This search uses LDA in VASP to find out at which strain along [0001] under uniaxial stress the Fermi velocity of MoP (WC type) comes to 6.152 ×10⁵ m/s, within 0.020 ×10⁵ m/s. The available settings are limited to -2.4, -1.6, -0.8 and 0 %.

The search opens with a run at 0 %. The result is 6.383 ×10⁵ m/s. Run one used an extreme setting, and its value was too high. That leaves settings on one side only, and −0.8 % comes next, giving 6.282 ×10⁵ m/s.

A straight line through the last two runs reaches the target at about −1.83 %. The nearest available setting is −1.6 %, which gives 6.163 ×10⁵ m/s. This result is within tolerance, and the search is done.